# Search over biaxial strain in the (110) plane for the maximum zone-centre phonon frequency without LO shift of Al2GaAs3 (I-4m2)

Al2GaAs3 (I-4m2): the biaxial strain in the (110) plane that gives a maximum zone-centre phonon frequency without LO shift of 388.5 cm⁻¹ within 0.5 cm⁻¹ is sought. Each run uses LDA in GPAW. Only 0, +1, +2 and +3 % are open for calculation.

First run at +3 % gives 381.6 cm⁻¹. Starting at an end of the range gave a value that was too low. That leaves settings on one side only. The next run uses +1 % and gives 387.1 cm⁻¹. Moving further in the same direction, to 0 %: 389.7 cm⁻¹. No setting meets the target. 0 % and +1 % are neighbours, and 388.5 cm⁻¹ lies between their results, but neither result is within tolerance. The closest is 0 % at 389.7 cm⁻¹. A straight line between the two results reaches 388.5 cm⁻¹ at about +0.5 %.